We seek the biaxial strain in the (100) plane at which Ti2CN (P4/mmm) has a Fermi velocity of 6.28 ×10⁵ m/s, to within 0.01 ×10⁵ m/s, and determine it with LAK calculations in VASP 6.6.1. Before these calculations were made, the structures were relaxed with PBE, a different method. Calculations are available only at the following settings: 0, +0.5, +1 and +1.5 %.

Starting at 0 %, we find 6.42 ×10⁵ m/s. A value that is too high at the very edge of the range leaves only one side to search. Of the settings on that side, +1 % comes next. It gives 6.32 ×10⁵ m/s. By a linear estimate from the two latest runs the target lies at about +1.40 %, so the next run is made at +1.5 %, the nearest setting available. It gives 6.28 ×10⁵ m/s. That is within the tolerance, and the search stops here.